Using VASP with PBE, we search for the share of Ta replaced by In at which TaS2 (sheet) has a distance to the site's neighbours of 2.6026 Å, to within 0.0010 Å. Runs can be done at 0, 8.33, 14.29 and 25 %, but not at any setting in between or beyond.

A first calculation at 0 % yields 2.4806 Å.

The first run used the setting at one end of the range, and its value came out too low. That leaves only settings on one side, so the next run uses 8.33 %. It gives 2.5971 Å.

We are getting closer but are not there yet. A run further on, at 14.29 %, gives 2.5998 Å.

Drawing a straight line through the last two points puts the target near 20.5 %, so we run at 25 %, the closest setting available, and get 2.6023 Å.

This lies within the tolerance, and we stop here after four runs.